### Density across crystals of space group P-42m: search for a target value

We search 10 crystals of space group P-42m for a density of 3.255 g/cm³, within 0.080 g/cm³, running PET-OMAD-S in UPET 0.3.1 on a single candidate at each step.

The table below lists the known mean atomic mass for every candidate.

| candidate | mean atomic mass (u) |
|---|---|
| B4AsPN2 | 22.1 |
| Ga4SbAs2P | 72.7 |
| In4SbAs2P | 95.2 |
| Si14GePb | 42.1 |
| Si5GeC2 | 29.6 |
| Cd4TeSe2S | 95.9 |
| Al4SbAs2P | 51.3 |
| Si6GeSn | 45.0 |
| AlGa2InSb4 | 96.0 |
| Al6GaBAs8 | 52.6 |

Among crystals of space group P-42m, a higher mean atomic mass mostly goes with a higher density, according to earlier results. The search uses this to choose among the candidates.

The search begins with Al6GaBAs8. Its density comes out at 4.048 g/cm³. The result lies above the target. We move to a lower mean atomic mass and take Si5GeC2 (29.6 u), which yields 3.331 g/cm³. That identifies the crystal in question, which ends the search after two runs.